At which pressure does H5C5N3O (P-1) have a volume per atom of 7.2 Å³, within 0.1 Å³? The calculations below, done with vdW-DF3-opt1 in Quantum ESPRESSO, answer this. Settings other than 0, 2, 4, 6 and 8 GPa cannot be run.

The first setting is 0 GPa. The result is 9.0 Å³.

The value so far is too high. Since pressure lowers the volume per atom, the next run was 2 GPa, which gave 8.2 Å³.

Drawing a straight line through the last two results puts the target near 4.5 GPa. I ran the nearest setting, 4 GPa, and got 7.8 Å³.

The value moved toward the target but did not reach it. At 8 GPa, further along, it is 7.2 Å³.

This lies within the tolerance of the target, which ends the search.

Below is each run mentioned so far, in the sequence in which it was carried out.

| pressure (GPa) | volume per atom (Å³) |
|---|---|
| 0 | 9.0 |
| 2 | 8.2 |
| 4 | 7.8 |
| 8 | 7.2 |